The task was to find the share of Bi replaced by Sb that brought the mean nearest-neighbour distance of BaSrBi6 (P4/mmm) to 3.5850 Å, within 0.0050 Å. Calculations were done with MACE-MPA-0 in MACE. Runs were possible only at 0, 16.7, 50, 83.3 and 100 %.

At 83.3 %, the first result was 3.4939 Å.

As the value was too low and the direction unclear, we made a second run at 100 %. The result was 3.4682 Å.

A straight line through the last two runs reached the target at about 24 %. The nearest available setting was 16.7 %, which gave 3.5719 Å.

Following a straight line through the previous two runs to about 6 %, we ran at the nearest setting, 0 %, and obtained 3.5834 Å.

The run at 0 % gave 3.5834 Å, which met the target of 3.5850 Å, after four runs.